Which of 11 crystals that contain hafnium has a volume per atom of 22.4 Å³, within 0.5 Å³? We calculate the volume per atom for one candidate at a time, with rev-vdW-DF2 in CP2K.

For all candidates the mean atomic mass is known in advance. Here it is:

| candidate | structure | mean atomic mass (u) |
|---|---|---|
| HfTi2NbN4 | P2/m | 52.89 |
| HfSnS4 | P-3m1 | 70.91 |
| HfTi3Si2Ge2 | Pm | 65.44 |
| HfSnPb2O6 | P4mm | 80.76 |
| HfNb2VC4 | R3m | 57.91 |
| ZrHfWSe6 | P3m1 | 103.04 |
| Hf2TeSeS2 | P3m1 | 104.61 |
| HfSnPb2O6 | I4mm | 80.76 |
| ZrHfSe4 | C2/m | 97.60 |
| HfSe2 | P4_2/nmc | 112.14 |
| HfS2 | P6_3mc | 80.87 |

We draw on earlier results for crystals that contain hafnium. In these, a higher mean atomic mass mostly means a larger volume per atom. That steers the choice. First we calculate HfSnPb2O6 (P4mm). We get 14.3 Å³. Too low. HfSe2 has a higher mean atomic mass, 112.14 u. Its result is 23.6 Å³. A straight line through the two latest results points to a mean atomic mass near 108.09 u. The remaining candidate closest to this is Hf2TeSeS2 (104.61 u). The calculation yields 24.7 Å³. The result for Hf2TeSeS2 moves away from the target. This goes against the rule of thumb. So the mean atomic mass is not all that counts. The search goes on. We need a lower value, so we move to a lower mean atomic mass. ZrHfSe4 has 97.60 u and gives 25.5 Å³. Here the guide does not hold. ZrHfSe4 moves away from the target, so the mean atomic mass is not the whole story. We go on. We need a lower value, so we move to a lower mean atomic mass. HfS2 has 80.87 u and gives 22.2 Å³. This crystal meets the target. No further calculation is needed.